**TaNb3O8 (Cmmm): volume per atom against strain along [001] under uniaxial stress**

Search for the strain along [001] under uniaxial stress that brings the volume per atom of TaNb3O8 (Cmmm) to 11.682 Å³, within 0.004 Å³, using PBEsol calculations in the unnamed code. Calculations are limited to the settings -1, -0.5, 0, +0.5 and +1 %.

First run at -1 %: 11.618 Å³. As the value is too low and stretching a crystal usually gives it more volume, the search moves to 0 %. This gives 11.662 Å³. Drawing a straight line through the last two points puts the target near +0.45 %. The closest setting on offer is +0.5 %. Result: 11.682 Å³. That meets the target of 11.682 Å³ within tolerance. No further runs needed.